I look among 10 crystals of space group I-4 for one with a maximum zone-centre phonon frequency without LO shift of 934.7 cm⁻¹ within 10.0 cm⁻¹, calculating each candidate in turn with PBEsol in the unnamed code. The bulk modulus of each candidate is known from earlier calculations and is listed below.

\begin{tabular}{lr}
\hline
candidate & bulk modulus (GPa) \\
\hline
MgCdSi2P4 & 79 \\
SrCdSn2P4 & 46 \\
MgCdSn2P4 & 63 \\
CsSb4F13 & 19 \\
AlAgSiS4 & 43 \\
LiAgB2O4 & 183 \\
CaCdSn2P4 & 56 \\
Al5AsN4 & 160 \\
Be2SiSnP4 & 87 \\
CaIn2Te4 & 17 \\
\hline
\end{tabular}

My choice was guided by earlier results for crystals of space group I-4. In these, a higher bulk modulus mostly comes with a higher maximum zone-centre phonon frequency without LO shift.

My first calculation is for CaIn2Te4 and gives 178.4 cm⁻¹. Too low, so next comes LiAgB2O4 with a higher bulk modulus of 183 GPa, giving 935.0 cm⁻¹. So this crystal is the one I was looking for, found after two runs.